## Matching a wanted maximum zone-centre phonon frequency without LO shift within crystals that contain gallium: a computational search

This search covers 12 crystals that contain gallium and targets a maximum zone-centre phonon frequency without LO shift of 335.0 cm⁻¹ within 9.0 cm⁻¹. The maximum zone-centre phonon frequency without LO shift is calculated for each candidate in turn, with PBE in CP2K 2026.2. The table below gives the known mean atomic mass of every candidate.

| candidate | mean atomic mass (u) |
|---|---|
| GaAlP2 (P3m1) | 39.7 |
| MnGaPt (half-Heusler) | 106.6 |
| GaAuSi (half-Heusler) | 98.3 |
| Lu3GaO6 (R3) | 69.1 |
| GaInSbAs (Pmm2) | 95.3 |
| AlGaAu (half-Heusler) | 97.9 |
| AlGaInP3 (Imm2) | 50.7 |
| LaGa2 (P6/mmm) | 92.8 |
| GaCd2Ni3 (P4/mmm) | 78.4 |
| Al2Ga2Sb3P (P-4m2) | 73.7 |
| LiGaCdPt (F-43m) | 96.0 |
| Al3GaSb2P2 (P-4m2) | 57.0 |

In earlier results for crystals that contain gallium, candidates with a higher mean atomic mass were mostly those with a lower maximum zone-centre phonon frequency without LO shift. This informs which one we try next.

We start with AlGaAu, which gives 222.7 cm⁻¹. The result is below the target. Next is GaCd2Ni3, with a lower mean atomic mass of 78.4 u, giving 235.0 cm⁻¹. Since the value falls short, we try Al3GaSb2P2, whose mean atomic mass is lower at 57.0 u. It gives 393.4 cm⁻¹. Drawing a straight line through the latest two results gives a mean atomic mass of about 64.9 u. We calculate Lu3GaO6 (69.1 u) and obtain 597.7 cm⁻¹. Against expectation, Lu3GaO6 moved the result away from the target. The mean atomic mass is clearly only part of the picture, and we continue. To bring the value down, the search moves to a higher mean atomic mass and takes Al2Ga2Sb3P (73.7 u), which gives 340.2 cm⁻¹. This is the crystal we were after, which completes the search.